Which of the crystals of space group P-43m has the maximum zone-centre phonon frequency without LO shift we want?

In this exercise I search 11 crystals of space group P-43m for a maximum zone-centre phonon frequency without LO shift of 525 cm⁻¹, within 10 cm⁻¹, calculating one candidate at a time with SevenNet-0 in SevenNet. For each candidate, the bulk modulus is known from earlier work, and I collect the values in the following table.

```
candidate   bulk modulus (GPa)
Al4AsP3                   86.3
GaIn3As4                  45.8
GaIn3Sb4                  36.5
Y3ZnTlP4                  43.0
BaNa3LuSe4                23.8
TiSi3Ge4                  79.4
Y4ZnP4O                   88.3
Ge3C5                    262.0
Si5Ge3                    78.4
Na3LuCdSe4                31.4
GaIn3P4                   59.0
```

To pick candidates, I rely on what earlier results show for crystals of space group P-43m: those with a higher bulk modulus mostly have a higher maximum zone-centre phonon frequency without LO shift. I begin the search with Al4AsP3 and obtain 383 cm⁻¹. This is too low, so I take a crystal with a higher bulk modulus next: Y4ZnP4O, whose bulk modulus is 88.3 GPa. It gives 475 cm⁻¹. I need a higher value, so I go to a crystal with a higher bulk modulus. For Ge3C5, with 262.0 GPa, I get 925 cm⁻¹. After three runs, I have not found the crystal I am looking for. The results so far and the rule that guided the search put its bulk modulus between 88.3 GPa and 262.0 GPa, but none of the candidates I have not yet tried falls in that range. The closest result was for Y4ZnP4O, at 475 cm⁻¹.